Which of 13 films that contain selenium has an ionisation energy of 4.895 eV, within 0.050 eV? To answer this, the ionisation energy is calculated for one candidate at a time with PBEsol in GPAW. The geometries were taken from an earlier relaxation with PBE. Previous calculations give the band gap for each of the candidates. These values are set out in the table that follows.

| candidate | crystal structure | film | band gap (eV) |
|---|---|---|---|
| Zr3Se2O4(100) | – | 7 Å, Se at the surface | 0.195 |
| Zn3Be3Se2S4(010) | Cm | 16.8 Å | 2.808 |
| BeCd2Se2S(010) | Imm2 | 12.3 Å | 1.349 |
| SnPbSe2(100) | P4/nmm | 6.5 Å | 0.570 |
| Cd2HgSeS2(11-20) | P3m1 | 8.5 Å | 1.162 |
| NaBiSe2(001) | Fd-3m | 15.1 Å | 1.307 |
| Cd3TeSeS(010) | Imm2 | 4.4 Å | 1.601 |
| MnCdSe2(11-20) | R3m | 4.3 Å | 0.803 |
| ZnSe(11-20) | wurtzite | 8.1 Å | 2.017 |
| ZnHg2Se2S(010) | Cm | 6.3 Å | 1.084 |
| Cd2SeS(11-20) | R-3m | 4.0 Å | 1.073 |
| GeSnTeSe(11-20) | R3m | 19.1 Å | 0.477 |
| ZnCdHgSe3(11-20) | P3m1 | 4.3 Å | 1.851 |

The choice is guided by earlier results for films that contain selenium: within that group, those with a larger band gap mostly show a higher ionisation energy.

First, Cd2SeS(11-20) is calculated, giving an ionisation energy of 5.404 eV. This is too high, so the next candidate has a smaller band gap: GeSnTeSe(11-20), with 0.477 eV. It gives 4.700 eV. A straight line through the last two results puts the target at a band gap of about 0.642 eV. Of the candidates left, SnPbSe2(100) comes closest (0.570 eV), and it gives 4.458 eV. The value for SnPbSe2(100) departs from the target, contrary to expectation from its band gap. Other factors play a part, and the search proceeds. Since the result falls short of the target, MnCdSe2(11-20) is chosen next for its larger band gap of 0.803 eV. Its value is 4.858 eV. The search therefore ends here, after four runs, with this crystal as the answer.